The question is which of 12 films that contain chromium has a maximum atomic spin moment of 3.68 μB, to within 0.06 μB. We answer it with PBEsol calculations in VASP, one candidate at a time.

The following table gives the mean nearest-neighbour distance of each candidate as obtained in earlier calculations.

```
candidate       crystal structure                    film  mean nearest-neighbour distance (Å)
CrCo2Si(110)              Heusler                   5.9 Å                                 2.34
CrB(001)                        –  9 Å, Cr at the surface                                 1.93
CrAgS2(11-20)                 R3m                   3.5 Å                                 2.30
CrPtTe2(11-20)              P-3m1                   4.2 Å                                 2.64
NbCrC2(001)                     –  9 Å, Cr at the surface                                 2.04
NbCrO4(100)                 I-4m2                   5.8 Å                                 1.89
MnCrTe2(10-10)              P-3m1                   7.1 Å                                 2.74
CrSb2(101)                 I4/mcm                  10.6 Å                                 2.71
Ti2CrN3(001)                 Immm                  17.5 Å                                 2.03
CrFeSi2(001)                 P2_1                   4.5 Å                                 2.28
CrFe2(001)                   Fmmm                   5.9 Å                                 2.38
CrFe4(100)                   C2/m                   5.7 Å                                 2.34
```

Among films that contain chromium, a larger mean nearest-neighbour distance mostly goes with a larger maximum atomic spin moment in earlier results. We use this trend to choose the next candidate. The first candidate, NbCrO4(100), gives 2.69 μB. Being below the target, this points to a crystal with a larger mean nearest-neighbour distance, and CrCo2Si(110), at 2.34 Å, yields 2.49 μB. The result for CrCo2Si(110) moves away from the target, against the rule of thumb, so mean nearest-neighbour distance alone does not determine the outcome. We continue the search. To bring the value up, we select MnCrTe2(10-10), whose mean nearest-neighbour distance of 2.74 Å is larger, and obtain 3.67 μB. With this result, the search finds the crystal that matches the target of 3.68 μB.